Which biaxial strain in the (0001) plane gives InAlN2 (R3m) a Poisson's ratio of 0.324, to within 0.003? Calculations with PBEsol in Quantum ESPRESSO are used to find out. Consider only -3, -1.5, 0, +1.5 and +3 %, since runs at any other setting are not possible here.

The run at 0 % returns 0.299. The first value lies below the target. A second run at +1.5 % is needed to find the direction, and it yields 0.285. A straight line through the last two runs reaches the target at about -2.7 %. The nearest available setting is -3 %, which gives 0.326. This meets the target of 0.324 within the tolerance. The search ends after three runs.